Task for MgAg2SiS4 (I-4): tune the biaxial strain in the (001) plane until the minimum direct gap hits 2.753 eV, within 0.007 eV. All runs use LAK in VASP 6.6.1. We take structures that were relaxed beforehand with PBEsol, not with the method of these calculations. The setup allows runs at 0, +1.5, +3 and +4.5 % and at no other settings.

We start at 0 % and get 2.841 eV.

Since the first run already uses an extreme setting and its value is too high, the search can only move one way. +3 % is next and gives 2.754 eV.

The result falls within the tolerance, and the search ends.